# Search over biaxial strain in the (001) plane for a set mean nearest-neighbour distance in TiCrCN (Pmmm)

We want the biaxial strain in the (001) plane that brings the mean nearest-neighbour distance of TiCrCN (Pmmm) to 2.0888 Å, give or take 0.0010 Å. Calculations with PBE, run in VASP 6.6.1, are used to find it. Only -1.2, 0, +1.2 and +2.4 % are on offer as run settings.

At -1.2 % the calculation returns 2.0979 Å. As the opening run used the end-most setting and the result was too high, the search can only go one way from here. 0 % gave 2.0881 Å.

Inside the tolerance, so no further runs are needed. Two runs in all. An interpolation between the runs suggests that 2.0888 Å itself would come at roughly -0.09 %.